This section locates, by PBE0+D3(BJ)-ATM calculations in the unnamed plane-wave code, the thickness of a film with (11-20) faces for which the electron affinity of Zn2SeS (P3m1) equals 2.748 eV within 0.020 eV. The crystal structures had been relaxed with r2SCAN before these calculations. Calculations are available only at 3.9, 5.8, 7.8 and 9.7 Å.

We begin at 9.7 Å, which gives 2.876 eV. The first run sat at the edge of the available settings and exceeded the target. The search therefore moved inward to 7.8 Å, where the result was 2.825 eV. We continue in the same direction to 5.8 Å, since the previous step did not go far enough. This gives 2.747 eV. This value falls within the tolerance, and no further runs are needed.